The aim of this search is to find the biaxial strain in the (0001) plane at which the mean nearest-neighbour distance of CaMg2N2 (P-3m1) reaches 2.160 Å, within 0.002 Å. Each run is an LDA calculation in VASP 6.6.1. Runs are available only at the following settings: -2.4, -1.6, -0.8 and 0 %.

The first run, at 0 %, gives 2.186 Å. Because stretching a crystal usually moves its atoms apart, and the value so far is too high, the workflow moves to −0.8 %. This run gives 2.173 Å. The last two results define a straight line that reaches the target at about −1.60 %. Since the closest setting available is −1.6 %, the next run uses it and gives 2.160 Å. This result is within the tolerance, so the search ends here.

All of the runs from the steps above are collected here in the order they were carried out.

| strain (%) | mean nearest-neighbour distance (Å) |
|---|---|
| 0 | 2.186 |
| −0.8 | 2.173 |
| −1.6 | 2.160 |